## A screen of crystals of space group P4/mmm that contain selenium for a chosen density

Among 14 crystals of space group P4/mmm that contain selenium, we look for a density of 6.11 g/cm³. A deviation of up to 0.07 g/cm³ is accepted. Candidates are calculated one by one with PET-OMat-S, using UPET 0.3.1. We already have the mean atomic mass for all candidates. They are listed here.

```
candidate    mean atomic mass (u)
Sn3PbSe2S2                     98
Pb2TeSe                       155
ZrVSe4                         76
HfCdSeO2                       80
TiCdSeO2                       54
Sn4Te2SeS                     105
Sn4Te3Se                      117
MgPbSeS                        86
ZrCdSeO2                       63
AlGeAsSe                       63
WSeO2                          74
ScAgSe2                        78
Zn3SnSe4                       79
Zn2Ge2Te3Se                    92
```

We use a trend from earlier results. In crystals of space group P4/mmm that contain selenium, the density is mostly higher when the mean atomic mass is higher.

First candidate: AlGeAsSe. Result: 5.17 g/cm³. Below the target. Next candidate: Sn3PbSe2S2, with a higher mean atomic mass of 98 u. Result: 6.03 g/cm³. A straight line through the last two results reaches the target at a mean atomic mass near 101 u. The closest candidate still left is Sn4Te2SeS (105 u), which gives 5.85 g/cm³. Sn4Te2SeS breaks the rule of thumb. Its result moved away from the target. Clearly mean atomic mass is not the only factor. We go on. Since the result is too low, we choose a crystal with a higher mean atomic mass. This is Sn4Te3Se, at 117 u. Its result is 6.14 g/cm³. The result is within the tolerance of the target. We have found the crystal.